Finding the wanted mean nearest-neighbour distance among crystals that contain bromine

The task is to find, among 12 crystals that contain bromine, a crystal with a mean nearest-neighbour distance of 2.81 Å, to within 0.03 Å. Each candidate is calculated separately with PBEsol in VASP 6.6.1. The mean atomic mass of every candidate is already known and is listed below.

| candidate | structure | mean atomic mass (u) |
|---|---|---|
| Cs2SnI5Br | I4mm | 122.10 |
| Cs3RbBr4 | Pm-3m | 100.48 |
| Bi3Se4Br | C2/m | 127.84 |
| Na2Li2AsBr | R3m | 35.78 |
| Cu4I3Br | P-43m | 89.35 |
| K5Br2Cl3 | R-3m | 46.16 |
| RbVBr3 | P6_3/mmc | 75.22 |
| Mg4AsBr4Cl | P-6 | 52.72 |
| K2IBrO6 | R3m | 38.10 |
| SrHfBr2 | P-3m1 | 106.48 |
| Na4TlBrF4 | R-3m | 45.22 |
| KAgBr2 | Pmmn | 76.69 |

Earlier results for crystals that contain bromine suggest a rule. Those with a higher mean atomic mass mostly show a larger mean nearest-neighbour distance, and this steers the choice. The first candidate is K2IBrO6. Its mean nearest-neighbour distance comes out as 1.98 Å. We need a higher value and therefore a higher mean atomic mass. The next candidate, SrHfBr2 (106.48 u), yields 2.92 Å. A straight line through the last two results puts the target at a mean atomic mass of about 98.48 u. Of those left, Cs3RbBr4 comes nearest (100.48 u), and it gives 3.56 Å. The rule of thumb fails for Cs3RbBr4, whose result moved away from the target. Since the mean atomic mass is not the only factor, we keep searching. Since the value is above the target, the next choice is Na4TlBrF4, whose mean atomic mass is lower at 45.22 u. The result is 2.48 Å. The last two results, joined by a straight line, point to a mean atomic mass near 62.11 u. Running Mg4AsBr4Cl, whose mean atomic mass of 52.72 u is the nearest among those left, gives 2.58 Å. Drawing a straight line through the last two results gives a mean atomic mass of about 69.97 u for the target. Next, then, is RbVBr3 (75.22 u), with 2.81 Å. This crystal is the one that was looked for, and the search ends.